Tuning the density of VMo4 (Fmmm) by strain along [100] under uniaxial stress

I need the strain along [100] under uniaxial stress at which VMo4 (Fmmm) has a density of 9.87 g/cm³, with a tolerance of 0.01 g/cm³. To find it I ran PET-OMAD-S calculations in UPET at several settings. Only the following settings can be run: -4.5, -3, -1.5 and 0 %.

At 0 % the result is 9.72 g/cm³.
Status: the value is too low. From physics, stretching a crystal usually lowers its density. I therefore ran -1.5 % next, which returned 9.78 g/cm³.
That step went the right way but not far enough, so I moved on to -4.5 %. It gives 9.91 g/cm³.
The straight line through the last two results meets the target at about -3.6 %. At -3 %, the closest setting, the result is 9.84 g/cm³.
I have to report that none of the settings fits. -4.5 % and -3 % are neighbours and bracket 9.87 g/cm³, but both are outside tolerance. Of the two, -3 % is closer at 9.84 g/cm³. A linear estimate between them gives about -3.6 %.